For Mg2Al3GaO8 (C2/m), the biaxial strain in the (100) plane giving a density of 4.044 g/cm³ within 0.008 g/cm³ is sought by calculation (MACE-MPA-0, MACE 0.3.16). Settings that can be run are limited to -2.4, -1.6, -0.8 and 0 %.

At 0 % the first run gives 3.950 g/cm³. Value too low at this point. Because stretching a crystal usually lowers its density, the correction points toward -0.8 %. Run at -0.8 %: 3.986 g/cm³. A straight line through the last two runs reaches the target at about -2.09 %. Nearest available setting -2.4 %: 4.060 g/cm³. Between -2.4 % and -0.8 %: next setting -1.6 %, result 4.022 g/cm³. Search ended without a match. The results for -2.4 % and -1.6 %, which are neighbouring settings, lie on either side of 4.044 g/cm³, both outside tolerance. -2.4 % is closest at 4.060 g/cm³. Interpolated setting for the target: about -2.06 %.